Calculations with r2SCAN in GPAW determine the strain along [110] under uniaxial stress that brings the minimum direct gap of ZrSnO3 (P4mm) to 2.38 eV within 0.01 eV. Of all settings, only -1, -0.5, 0, +0.5 and +1 % can be used for runs.

Run 1 at 0 %: 2.43 eV. The value is too high, and the direction is not yet known. A second run at +0.5 % gives 2.40 eV. A straight line through the last two results points to about +0.83 %. The nearest setting, +1 %, gives 2.38 eV. That matches 2.38 eV within tolerance, and the search stops here, after three runs.